# ThSeO (P4/nmm): adjusting share of Se replaced by S to reach a wanted lattice parameter c

At what share of Se replaced by S does the lattice parameter c of ThSeO (P4/nmm) come to 6.810 Å, within 0.010 Å? Calculations with SevenNet-0 in SevenNet 0.13.0 will settle this. The calculations are limited to a fixed set of settings, namely 0, 25, 50, 75 and 100 %, and no values in between are available.

We begin at 0 % and obtain 7.105 Å.

With the first run at one end of the range and its value too high, there is only one direction left to search. 25 % comes next and yields 7.048 Å.

The step helped but fell short, so we push on to 50 %, which yields 6.992 Å.

We are closer, though not yet there. Continuing to 75 %, we find 6.897 Å.

If we draw a straight line through the last two points, it meets the target near 98 %. We take 100 %, the closest setting we have, and obtain 6.806 Å.

This is within the tolerance, and the search is complete after five runs.